The target is a lattice parameter c of 7.81 Å ± 0.01 Å for Ge5C7 (Cm). The required pressure is found from r2SCAN runs in the unnamed code. Calculations are available only at 0, 2, 4 and 6 GPa.

A first calculation at 2 GPa yields 7.71 Å.

With the value too low, the next step follows from physics: pressure usually shortens the lattice parameters. Hence 0 GPa, giving 7.81 Å. With this result within tolerance, the search for 7.81 Å ends.